Finding the biaxial strain in the (001) plane that gives NiSi (Pnma) a chosen volume per atom

Which biaxial strain in the (001) plane gives NiSi (Pnma) a volume per atom of 11.711 Å³, within 0.020 Å³? To find out, we calculate the volume per atom with PBEsol in VASP 6.6.1 at several settings. The choice is restricted to -1.6, -0.8, 0, +0.8 and +1.6 %, since these are the only settings at which a run can be made.

Our first calculation is made at 0 %. It gives 11.807 Å³.

So far the value is too high. Physics gives a clear hint here: stretching a crystal usually gives it more volume. Following that hint, we move to -1.6 % and obtain 11.641 Å³.

By a straight-line estimate from the two latest runs, we need about -0.93 %. The closest setting is -0.8 %, which gives 11.722 Å³.

The search is finished, since this value is close enough to 11.711 Å³. It took three runs.